## Finding the pressure that gives a target mean nearest-neighbour distance for Zn5Se2S3 (R3m)

Calculations with Stillinger-Weber in LAMMPS were used to find the pressure at which the mean nearest-neighbour distance of Zn5Se2S3 (R3m) is 2.3508 Å, within 0.0010 Å. There are no runs outside 0, 1, 2 and 3 GPa, so intermediate settings cannot be checked.

I began at 2 GPa and got 2.3550 Å. The last value is too high, and pressure usually brings the atoms closer together. The next setting is therefore 3 GPa, with a result of 2.3477 Å. Neither 2 GPa nor 3 GPa gets within the tolerance, although the two are neighbours and their results enclose 2.3508 Å. Closest: 3 GPa (2.3477 Å). If the value varied linearly between them, the target would be reached at about 2.6 GPa.